**Picking one of the crystals of two elements by its minimum direct gap**

Among 11 crystals of two elements, I looked for one with a minimum direct gap of 4.56 eV to within 0.20 eV. The calculations were done with LDA in VASP, one candidate at a time.

For reference, these are the volumes per atom of the candidates, known from earlier calculations:

```
candidate  structure  volume per atom (Å³)
SiO2             R32                15.902
Al2O3            R-3                 8.793
Bi2Te3           R3m                33.276
SnO2          P6_422                22.194
Si3N4           P31c                10.384
SnSe2      CdI2 type                24.685
CaH2          rutile                14.647
CdS         wurtzite                24.062
AlS         P6_3/mmc                20.916
InTe             R3m                33.706
MgO            Pm-3n                14.092
```

Among crystals of two elements, a larger volume per atom has mostly gone with a smaller minimum direct gap in earlier results. That helped decide which candidate to try.

1. First came Al2O3. Its minimum direct gap came out at 6.13 eV.
2. That is too high, so the next candidate has a larger volume per atom: CaH2, with 14.647 Å³. It gave 2.29 eV.
3. Drawing a straight line through the last two results, the target should lie near a volume per atom of 11.186 Å³. The closest remaining candidate is Si3N4 (10.384 Å³), which gave 4.62 eV.

Since that is close enough to 4.56 eV, this crystal is the one the search was meant to find, and the search ends after three runs.